The maximum atomic spin moment of Fe2C (Pnnm) should come to 1.654 μB, within 0.010 μB. I searched for the biaxial strain in the (100) plane that does this, using PBEsol in VASP. The calculations can only be done at -1.5, 0, +1.5 and +3 %, so those are the values to pick from.

At 0 %, the result was 1.574 μB. That is too low. One run doesn't tell which way to go, so I ran a second one at -1.5 %. It gave 1.511 μB.

From the last two runs, a linear estimate gives roughly +1.9 %. So I ran +1.5 %, the nearest setting. That gave 1.631 μB. That went the right way, but not far enough. Next was +3 %, further on. It gave 1.687 μB. Between +1.5 % and +3 % there is no other setting. The target of 1.654 μB is between their results, yet neither is within the tolerance. So I stop here. The closest is +1.5 %, at 1.631 μB. Interpolating gives about +2.1 %.